The question here is at which biaxial strain in its plane the film height of WMoSe4 (single layer) reaches 3.327 Å, within 0.004 Å. We'll answer it with PBE calculations in VASP. The runs are limited to 0, +1, +2 and +4 %, with nothing in between.

Our first run is at 0 %, and it comes out at 3.351 Å. Too high on the first try, and that was at the end of the range, so there is nothing further in that direction. We go to +2 %, which comes out at 3.305 Å. A linear estimate based on the last two runs says about +1.0 %. The nearest setting we have is +1 %, giving 3.328 Å. That lands inside the tolerance around the target of 3.327 Å, so we stop.